### Finding the biaxial strain in the (10-10) plane that gives CdCO3 (R-3c) the minimum direct gap we want

Our goal here is a minimum direct gap of 3.484 eV for CdCO3 (R-3c), within 0.008 eV. We vary the biaxial strain in the (10-10) plane and calculate each setting with PBE in VASP 6.6.1. The runs are limited to -1.5, -0.75, 0, +0.75 and +1.5 %, and nothing in between.

At -1.5 %, our first calculation gives 3.641 eV.

Starting at an end of the range, we get a value that is too high. That leaves one direction to search in. -0.75 % comes next and gives 3.616 eV.

Good direction, too short a step. We go further, to +0.75 %, and get 3.537 eV.

A straight line through the last two runs hits the target at about +1.76 %. The nearest setting we can use is +1.5 %, and it gives 3.487 eV.

This one lands close enough to 3.484 eV, inside the tolerance, and the search ends.